For Sc2Se3 (Pnma), we look for the biaxial strain in the (001) plane at which the density equals 4.903 g/cm³ within a tolerance of 0.010 g/cm³. The answer is found by running HSE06 calculations in the unnamed code at several settings. Calculations in this data set can be run only at 0, +1.5, +3 and +4.5 %, and no intermediate settings are available.

Starting at 0 %, the value obtained is 5.149 g/cm³.

The value so far was too high, and since stretching a crystal usually lowers its density, the search moved to +1.5 %, which gave 5.066 g/cm³.

Drawing a straight line through the two most recent results puts the target at about +4.4 %. The closest setting that can be used is +4.5 %, which gives 4.910 g/cm³.

This meets the target of 4.903 g/cm³ within the tolerance, and the search stopped after three runs in total.